### A target minimum direct gap among crystals of four elements

Calculations with HSEsol in VASP 6.6.1 are made, candidate by candidate, to find which of 11 crystals of four elements reaches a minimum direct gap of 0.7 eV within 0.1 eV. The geometries used here were obtained from an earlier relaxation with r2SCAN. The table below lists the known mean atomic mass of each candidate.

| candidate | structure | mean atomic mass (u) |
|---|---|---|
| Hf2InPt2Sb | I-42d | 164 |
| Sc2TiGeO7 | Cm | 29 |
| Cu2HgSiTe4 | I-42m | 108 |
| NaLaTi2O6 | P4/mmm | 35 |
| CaAlSbS | R3m | 55 |
| AlGa3SbP3 | Pmm2 | 56 |
| LiInPb2O6 | P-31m | 63 |
| ZrSn2Pb3O9 | Pmm2 | 73 |
| CuBiNF | P3m1 | 76 |
| KHf2BiO6 | I-42m | 70 |
| Cd3Pb3Se4S2 | P4mm | 112 |

Earlier results for crystals of four elements show that those with a higher mean atomic mass mostly have a smaller minimum direct gap. For crystals of four elements, this is used to guide the choice.

1. The first candidate is NaLaTi2O6, with a calculated minimum direct gap of 3.6 eV.
2. With the result too high, Cu2HgSiTe4 is calculated next, as its mean atomic mass of 108 u is higher. The value obtained is 0.7 eV.

This result is close enough to 0.7 eV, and the crystal is taken as the one sought. In total, two runs were made.